The search looks among 16 crystals of space group P-4m2 for one with a lattice parameter a of 4.318 Å ± 0.040 Å. Candidates are calculated one by one with PBE+D3(BJ) in SIESTA 5.4.2.

The mean atomic mass of each candidate, known beforehand, is listed here.

```
candidate  mean atomic mass (u)
Ga2AsN                     57.1
Ga2AsP                     61.3
Ga2BiAs                   105.8
GaBP2                      35.6
In2SbP                     95.6
CdZnS2                     60.5
Al2SbP                     51.7
LiCuBr2                    57.6
Zn2SeS                     60.4
GaInAs2                    83.6
GaInSb2                   107.0
Ga2SbP                     73.0
MgZnO2                     30.4
Ga2SbAs                    84.0
Zn3HgS4                    65.6
Ga4Sb2AsP                  78.5
```

Earlier results show a trend for crystals of space group P-4m2. Those whose mean atomic mass is higher mostly have a larger lattice parameter a, and this guides the selection.

Candidate 1, MgZnO2, yields 3.274 Å.

Below target, so the search moves to In2SbP, with a higher mean atomic mass (95.6 u), and obtains 4.409 Å.

Joining the last two results by a straight line gives a mean atomic mass of roughly 90.4 u. Among those left, Ga2SbAs is nearest at 84.0 u. It yields 4.204 Å.

With three runs completed, the results and the guiding rule narrow the mean atomic mass of the wanted crystal to the range from 84.0 u to 95.6 u. The candidate list contains no untried crystal in this range, so the search ends here. The nearest result was 4.409 Å, for In2SbP.